The aim is to set the biaxial strain in the (001) plane so that TiMnPb2O6 (P4/mmm) reaches a maximum atomic spin moment of 2.75 μB, to within 0.01 μB. Calculations with PBE in GPAW are used for this. The available settings are -2, -1, 0, +1 and +2 %. No others can be run.

Run one, at 0 %, returns 2.69 μB.
That is too low. One run cannot show which way to go, so we try a second setting, at +1 %. It gives 2.72 μB.
From the last two runs, a linear estimate gives roughly +2.0 %. The closest setting we can use is +2 %. There the value is 2.75 μB.
That lies within the tolerance. The search is complete after three runs.